## Which of the crystals that contain selenium has the wanted effective hole mass

Among 9 crystals that contain selenium, we look for one with an effective hole mass of 0.36 mₑ ± 0.03 mₑ. Candidates are calculated one by one with LDA (VWN) in FLEUR MaX-R8.1. Structures had been relaxed with PBE+D3(BJ) before these calculations.

Each candidate's minimum direct gap, as found in earlier calculations, is given in the table.

```
candidate,minimum direct gap (eV)
ZrSnSe2S2 (P3m1),1.0
Sn3Se4S2 (R3),0.7
WSeS (P-3m1),1.7
In2SeS (P-3m1),0.3
Ga3InSeS3 (P3m1),0.9
MoSe2 (P6_3/mmc),1.5
Bi2TeSe2 (R-3m),0.4
Zr2SeS3 (P3m1),0.9
MoSe2 (R3m),1.5
```

For crystals that contain selenium, a larger minimum direct gap has mostly gone with a larger effective hole mass in earlier results, and the choice follows this.

The first candidate is Sn3Se4S2. Its effective hole mass comes out as 0.60 mₑ.

To lower the result, the next crystal has a smaller minimum direct gap: In2SeS, 0.3 eV, giving 0.12 mₑ.

A linear estimate puts the target at a minimum direct gap of about 0.5 eV. Bi2TeSe2, at 0.4 eV, is the nearest remaining candidate and gives 0.14 mₑ.

All three runs are done, and none gives the wanted crystal. By the search rule and the results, its minimum direct gap should be between 0.4 eV and 0.7 eV, but no untried candidate falls there. The closest result was 0.14 mₑ, for Bi2TeSe2.